Target: electron affinity of GeSnBi4Te8 (single layer) equal to 4.238 eV, tolerance 0.010 eV. Variable: strain along a shortest lattice vector under uniaxial stress. Method: HSE06. Program: VASP 6.6.1. The geometries are those obtained from an earlier relaxation with PBEsol. Runs are available only at the following settings: -1, 0, +1 and +2 %.

First run: setting 0 %, result 4.163 eV. This is below the target. One run does not show in which direction to move, so a second run is made at +2 %. It gives 4.313 eV. A straight line through the two most recent results crosses the target at approximately +1.0 %. Calculated at +1 %: 4.233 eV. The result agrees with the target of 4.238 eV within the tolerance. The search is complete after three runs.

Summary of all runs, in the order carried out:

```
strain (%)  electron affinity (eV)
0                            4.163
2                            4.313
1                            4.233
```